Finding the strain along [0001] under uniaxial stress at which Si4Ge (R3m) reaches a target uniaxial stress

The aim is to find the strain along [0001] under uniaxial stress at which Si4Ge (R3m) has a uniaxial stress of -2.82 GPa, to within 0.30 GPa. The runs use PET-OMAD-S in UPET. Calculations can be done at -2, -1, +1 and +2 % and at no other setting.

The first run, at +1 %, gives 1.56 GPa. The value so far is too high. Since more stretching needs more tensile stress, the next setting to try is -1 %. It gives -1.36 GPa. Drawing a straight line through the last two results gives roughly -2.0 %. The nearest setting we can use is -2 %, and it gives -2.81 GPa. That matches -2.82 GPa within the tolerance, so no more runs are needed.

Below is a summary of the runs, in the sequence they were carried out.

| strain (%) | uniaxial stress (GPa) |
|---|---|
| 1 | 1.56 |
| -1 | -1.36 |
| -2 | -2.81 |